## Biaxial strain in the (111) plane needed for a given density of InP (zinc blende)

This search looks for the biaxial strain in the (111) plane at which InP (zinc blende) has a density of 4.828 g/cm³, within 0.010 g/cm³. Each run uses PBEsol in VASP. Runs are available only at -1, 0, +1 and +2 %.

Starting at 0 %, the calculation gives 4.766 g/cm³.
The last result was too low. The next setting was chosen on the side indicated by a known effect. That effect is that stretching a crystal usually lowers its density. With −1 %, the value is 4.833 g/cm³.
The target of 4.828 g/cm³ is reached within the tolerance. The search ends here after two runs.